**Locating a crystal with a specified effective hole mass among crystals that contain calcium**

The aim is to find, among 8 crystals that contain calcium, one with an effective hole mass of 1.39 mₑ within 0.06 mₑ. Candidates are calculated one by one using PBEsol in VASP 6.6.1. For reference, the table below lists the minimum direct gap of every candidate, taken from earlier calculations.

```
candidate            minimum direct gap (eV)
BaCaSn2O6 (Amm2)                         1.9
CaHfAl2O6 (Imm2)                         4.1
CaMg2CdS4 (Cm)                           2.6
Ca2YInSe5 (Cmc2_1)                       1.3
Ca3Ti2SnO9 (P4/mmm)                      2.4
CaMgZn2Sn2Se8 (C2)                       1.3
CaZnC2O6 (R-3)                           4.9
SrCaSb4O12 (P-31m)                       3.0
```

Among crystals that contain calcium, a larger minimum direct gap has mostly gone with a larger effective hole mass in earlier results. The search uses this to decide which candidate to try. We begin with CaMgZn2Sn2Se8, which gives 0.59 mₑ. The last result is short of the target, so the search moves to Ca3Ti2SnO9, which has a larger minimum direct gap (2.4 eV). It returns 1.47 mₑ. Since the value is too high, BaCaSn2O6 is tried next because of its smaller minimum direct gap of 1.9 eV. Its result is 1.36 mₑ. This crystal meets the target of 1.39 mₑ, which concludes the search after three runs.